Calculations with PBEsol in Quantum ESPRESSO 7.5 are used to find a biaxial strain in the (11-20) plane for Al2AsP (R3m). At that setting, the mean nearest-neighbour distance should equal 2.358 Å within 0.002 Å. Only the settings -3.6, -2.4, -1.2 and 0 % can be computed. Values between them are not available.

The search starts at 0 %, which gives 2.391 Å. The current value is too high. We recall that stretching a crystal usually moves its atoms apart. This points to -1.2 % as the next setting, and the calculation gives 2.373 Å. A linear estimate from the last two results points to about -2.2 %. We take the closest setting, -2.4 %, and obtain 2.357 Å. This lies within the tolerance of the target, so the search ends.

The table below lists all runs described above, in the order in which they were made.

\begin{tabular}{lr}
\hline
strain (\%) & mean nearest-neighbour distance (Å) \\
\hline
0 & 2.391 \\
-1.2 & 2.373 \\
-2.4 & 2.357 \\
\hline
\end{tabular}